For Al4C3 (R-3m), runs with HSE06 in Quantum ESPRESSO search for the biaxial strain in the (0001) plane that brings the minimum direct gap to 2.84 eV, within 0.01 eV. Structures used here were relaxed beforehand with PBEsol. Runs are possible only at -1.5, 0, +1.5 and +3 %.

First run: 0 %, giving 2.90 eV.
That is too high, and one run does not show which way to go, so a second run follows at -1.5 %. It gives 2.92 eV.
That step went the wrong way, so +1.5 %, on the other side, is next. It gives 2.85 eV.
The target of 2.84 eV is met within the tolerance, and the search is complete after three runs.